### Selecting from crystals of three elements by density

The target is a density of 6.914 g/cm³, within 0.200 g/cm³, among 10 crystals of three elements. Each candidate is calculated separately with PET-OMat-S+D3(BJ) in UPET.

Known values of mean atomic mass for the candidates:

| candidate | mean atomic mass (u) |
|---|---|
| MgHgS2 (P-4m2) | 72 |
| CoAgO2 (P6_3/mmc) | 50 |
| KCO2 (C2/m) | 21 |
| Y3InN4 (Cmmm) | 55 |
| SbBrO (Pnma) | 73 |
| Mg3ZnO4 (P4/mmm) | 25 |
| Zr3Si3N8 (Imm2) | 34 |
| CdB2H8 (P4_2nm) | 13 |
| TlCuSe2 (I-42d) | 106 |
| WTeSe (P-3m1) | 130 |

For crystals of three elements, earlier results link a higher mean atomic mass to a higher density in most cases, which guides the choice of candidate.

For MgHgS2, the first candidate, the density is 5.005 g/cm³. That is too low, so a crystal with a higher mean atomic mass comes next: TlCuSe2, with 106 u. It gives 6.954 g/cm³. TlCuSe2 gives 6.954 g/cm³, which meets the target.